# The ionisation energy of BN (single layer) as a function of biaxial strain in its plane

The search concerns BN (single layer) and asks which biaxial strain in its plane brings its ionisation energy to 5.873 eV, within 0.008 eV. The answer is obtained from PBEsol calculations in ABINIT 10.8.3. Calculations are available only at -1, 0, +1 and +2 %.

The search begins at +1 %, where the result is 5.936 eV. This is above the target. As a single run does not show which direction to take, a second run is made at 0 %. It gives 5.897 eV. A straight line through the two most recent results suggests the target near -0.6 %. The closest available setting is at -1 %, and there the value is 5.856 eV. Although 5.873 eV lies between the results for -1 % and 0 %, which are adjacent among the available settings, both results lie outside the tolerance. The best available setting is therefore -1 %, with 5.856 eV. Linear interpolation between the two gives approximately -0.6 % as the point where the target would be met.